# A target density among crystals that contain gallium

We have 13 crystals that contain gallium and want one with a density of 5.16 g/cm³, give or take 0.10 g/cm³. The density is obtained from PET-OMAD-S calculations in UPET, for one candidate after another.

The mean atomic mass is already known for every candidate and is listed below.

| candidate | mean atomic mass (u) |
|---|---|
| Al2Ga2SbAs3 (Pm) | 67 |
| GaInS3 (Cc) | 56 |
| GaIn3N4 (R3m) | 59 |
| AlGa2AsP2 (I-4m2) | 51 |
| Y3GaN4 (P-4m2) | 49 |
| Al3GaPN3 (P3m1) | 28 |
| Al5GaAs6 (P3m1) | 55 |
| Zr2GaSb (Amm2) | 93 |
| Ga7SbAs5P (R3m) | 73 |
| LiMg2Ga (Heusler) | 31 |
| Al3Ga3PN5 (Cm) | 33 |
| Ga4AsP3 (I-42m) | 56 |
| GaInSb2 (I-42d) | 107 |

Among crystals that contain gallium, a higher mean atomic mass has mostly gone together with a higher density in earlier results, and we use this to choose.

1. The search begins with AlGa2AsP2, which gives 3.99 g/cm³.
2. That is too low, so next we take a crystal with a higher mean atomic mass: Ga7SbAs5P, whose mean atomic mass is 73 u. It gives 5.22 g/cm³.

This result is within the tolerance of the target value, so the search stops, having needed two runs.